Finding the share of In replaced by Al that gives In6SbAs4P (Cm) a wanted formation energy

Our aim is to tune the share of In replaced by Al until the formation energy of In6SbAs4P (Cm) equals -0.2484 eV/atom within 0.0080 eV/atom, with every step computed using PBEsol in the unnamed plane-wave code. For this question we are restricted to runs at 0, 33.3, 50, 83.3 and 100 %.

The search opens with a run at 100 %, and the result is -0.3863 eV/atom. The first run already used a setting at one end of the available range, and its value came out too low. Only settings on one side of it are therefore left to try, so the search moves on to 83.3 %, which gives -0.3399 eV/atom. A straight line through the last two runs reaches the target at about 50 %. The nearest available setting is 50 %, and there the result is -0.2689 eV/atom. Drawing a straight line through the two latest results, we expect the target near 40 %. We therefore run at 33.3 %, the closest setting available, and obtain -0.2294 eV/atom. Although the target of -0.2484 eV/atom lies between the results for 33.3 % and 50 %, which are neighbours among the available settings, neither result is within the tolerance, so no setting meets the requirement. The nearest is 33.3 %, giving -0.2294 eV/atom. Interpolating linearly between the two suggests that the target would be reached at roughly 41 %.